The search is among 9 crystals of three elements. The target is a maximum zone-centre phonon frequency without LO shift of 330 cm⁻¹, within 20 cm⁻¹. Calculations are made singly, with MACE-MPA-0 in MACE 0.3.16.

Earlier work provides mean nearest-neighbour distance for each candidate, as listed in the following table.

```
candidate                  mean nearest-neighbour distance (Å)
TiSiO4 (P-3m1)                                            1.70
Si7PbC8 (P3m1)                                            1.93
SrPbO3 (cubic perovskite)                                 2.32
TiNiSi4 (P2/c)                                            2.36
Hf3NbC4 (Pm-3m)                                           2.31
RbPt2S3 (R-3m)                                            2.55
Si4Ge7Sn (Cm)                                             2.42
Nb2PtRu (P4/mmm)                                          2.80
BeCd3O4 (Cm)                                              1.93
```

Earlier results for crystals of three elements show that those with a larger mean nearest-neighbour distance mostly have a lower maximum zone-centre phonon frequency without LO shift. This is used to guide the choice. For SrPbO3, taken first, a maximum zone-centre phonon frequency without LO shift of 609 cm⁻¹ is found. Too high a value is found. Next comes RbPt2S3, whose mean nearest-neighbour distance is larger, at 2.55 Å. The result is 332 cm⁻¹. This crystal is accordingly the one looked for, and no further crystals are examined.